Dependence of the volume per atom of Ba3Zr2TiO9 (P4/mmm) on strain along [110] under uniaxial stress

Calculations with rigid-ion Morse in LAMMPS 22 Jul 2025 are used to find the strain along [110] under uniaxial stress at which Ba3Zr2TiO9 (P4/mmm) has a volume per atom of 14.14 Å³, within 0.01 Å³. Only the settings -0.5, 0, +0.5 and +1 % are available for runs.

A first run is made at +1 % and gives 14.23 Å³. Because stretching a crystal usually gives it more volume, and the value so far is too high, the search was moved to 0 %. A value of 14.17 Å³ was found.

By linear estimate, the target should be reached at about −0.50 %. The next run is therefore made at −0.5 %, which gives 14.13 Å³. The target of 14.14 Å³ is thereby met within the tolerance. No further runs are needed.

A complete list of the runs, in the order in which they were carried out, is given below.

| strain (%) | volume per atom (Å³) |
|---|---|
| 1 | 14.23 |
| 0 | 14.17 |
| −0.5 | 14.13 |